Finding the strain along [001] under uniaxial stress that gives Mg3Al2N4 (C2/c) a desired uniaxial stress

Using VASP 6.6.1 with PBE, we looked for the strain along [001] under uniaxial stress at which Mg3Al2N4 (C2/c) attains a uniaxial stress of 4.0 GPa, accepting results within 0.4 GPa. Runs are available at -3, -1.5, +1.5 and +3 % and at no other settings.

Our first calculation was done at +1.5 %. It yields 2.1 GPa. The value so far is too low. Since more stretching needs more tensile stress, the next run moved to +3 %, which gave 4.2 GPa.

The result falls within the tolerance, so this setting is the one we keep. By interpolation between the runs, the setting for exactly 4.0 GPa is about +2.86 %.